Biaxial strain in the (10-10) plane and the density of WMoN2 (P-3m1)

Calculations with WC in SIESTA were used to find at which biaxial strain in the (10-10) plane the density of WMoN2 (P-3m1) came to 12.83 g/cm³, within 0.02 g/cm³. Runs were possible only at 0, +0.8, +1.6 and +2.4 %.

The search began at +0.8 %, which gave 12.70 g/cm³. At this point the result was too low. It is known that stretching a crystal usually lowers its density, so the search moved to 0 %. This gave 12.83 g/cm³. That value was close enough to 12.83 g/cm³, and the search stopped there, having taken two runs.